Finding the biaxial strain in the (001) plane that gives Y2ZrO5 (C2/c) a chosen band gap

Using PBEsol in Quantum ESPRESSO 7.5, we look for the biaxial strain in the (001) plane that brings the band gap of Y2ZrO5 (C2/c) to 4.27 eV, within 0.01 eV. The runs can only be made at the following settings: 0, +0.75, +1.5 and +2.25 %.

The search begins with a run at +1.5 %, which gives 4.21 eV. This is too low, and a single run does not show which way to go. So a second run is made at +2.25 %. It gives 4.17 eV.

The last step went the wrong way. So the next run is on the other side, at +0.75 %, and gives 4.24 eV. From the last two runs, a linear estimate gives about +0.11 %. The run at 0 %, the nearest setting available, yields 4.27 eV. Since this is close enough to 4.27 eV, the search is complete.